Using PBE in VASP, I looked for the biaxial strain in the (0001) plane at which the volume per atom of Si5GeN8 (R-3m) equals 9.10 Å³ to within 0.02 Å³. Only the following settings could be computed: 0, +0.8, +1.6 and +2.4 %.

I started at 0 % and got 8.73 Å³. So far the value was too low. It is well established that stretching a crystal usually gives it more volume, so the next setting to try was +0.8 %, and it gave 8.85 Å³.

Fitting a straight line to the last two runs points to about +2.47 %. The nearest setting, +2.4 %, gives 9.10 Å³. This is within the tolerance, so the search is over.